The question is which of 12 crystals that contain zinc has a minimum direct gap of 0.4 eV, within 0.1 eV. We calculate the minimum direct gap one candidate at a time with AM05 in VASP. Before these calculations, the structures were relaxed with a different method, PBEsol.

For reference, the known values of mean atomic mass are:

| candidate | mean atomic mass (u) |
|---|---|
| K3ZnH5 (I4/mcm) | 20.86 |
| ZnCdSeS (P3m1) | 72.21 |
| Zn2CdTe3 (C222) | 104.33 |
| Zn4PbSe5 (R3m) | 86.36 |
| Cu2ZnSnS4 (I-4) | 54.93 |
| ScZnInO4 (R3m) | 41.31 |
| ZnPbSb4O12 (P-31m) | 52.87 |
| ZnSiO3 (C2/m) | 28.29 |
| ZnCd3S4 (Cm) | 66.36 |
| ZnSiO3 (R-3) | 28.29 |
| Mg3Zn2O5 (R-3m) | 28.37 |
| MgZnO2 (R-3m) | 30.42 |

The choice is guided by earlier results for crystals that contain zinc, where a higher mean atomic mass usually came with a smaller minimum direct gap.

1. Starting with MgZnO2, we get a minimum direct gap of 3.0 eV.
2. Above target, so on to Zn4PbSe5, where the mean atomic mass is higher (86.36 u). It gives 1.2 eV.
3. The result is above target, so a higher mean atomic mass is called for. Zn2CdTe3 has 104.33 u and comes out at 0.4 eV.

So this is the one, and the search ends here.